### Finding the right pressure for a chosen mean nearest-neighbour distance in Zr (hcp)

We look for the pressure that gives Zr (hcp) a mean nearest-neighbour distance of 3.1420 Å, within 0.0020 Å. Each run is a PBE calculation in GPAW. Runs were possible at a fixed set of settings only. These were 0, 1.5, 3 and 4.5 GPa.

We start at 0 GPa. The result is 3.1862 Å.

It is known that pressure usually brings the atoms closer together. With the value too high, the search turns to 3 GPa. The result there is 3.1567 Å.

A straight line through the last two runs hits the target at about 4.5 GPa. The nearest available setting is 4.5 GPa. It gives 3.1433 Å.

The target is reached, and the search ends after three runs.